Worked example: choosing among point defects in crystals that contain silicon by substitution energy

Using PET-OMat-S calculations in UPET 0.3.1, one crystal at a time, we look among 12 point defects in crystals that contain silicon for a substitution energy of 2.616 eV, within 0.100 eV. The table below lists, for each candidate, the change in volume per atom obtained in earlier calculations.

```
candidate,crystal structure,defect,change in volume (%)
NiSi,Pnma,"As-doped, cell of 32 atoms",1.09
Pd2SiGe,Pmc2_1,"Al-doped, cell of 32 atoms",0.13
MgGa2SiN4,I-42m,"Cd-doped, cell of 40 atoms",2.13
Si5GeC4,Imm2,"Ga-doped, cell of 30 atoms",0.98
CoNi3Si8,Pm-3m,"Au-doped, cell of 24 atoms",4.15
HfSiC2,P3m1,"As-doped, cell of 32 atoms",3.66
Si4Ge,R-3m,"Bi-doped, cell of 30 atoms",2.29
ZrHfTi2Si4,P-1,"Ga-doped, cell of 32 atoms",0.61
HfTiSi3Ge,Cm,"Mo-doped, cell of 24 atoms",-0.27
Si4GeC,P3m1,"As-doped, −2% biaxial strain in the (0001) plane, cell of 24 atoms",-0.08
SiGe2Sn3N8,Pm,"Bi-doped, cell of 42 atoms",1.32
Si3GeC2,P3m1,"As-doped, cell of 24 atoms",0.57
```

The search is guided by a trend seen in earlier results for point defects in crystals that contain silicon. In these, the ones with a larger change in volume per atom mostly have a higher substitution energy as well.

1. We start with As-doped NiSi, for which the calculation gives 0.664 eV.
2. This is too low, so we turn to a crystal with a larger change in volume per atom: As-doped HfSiC2, whose change in volume per atom is 3.66 %. It gives 2.675 eV.

We have therefore found the crystal we were looking for, after two runs in total.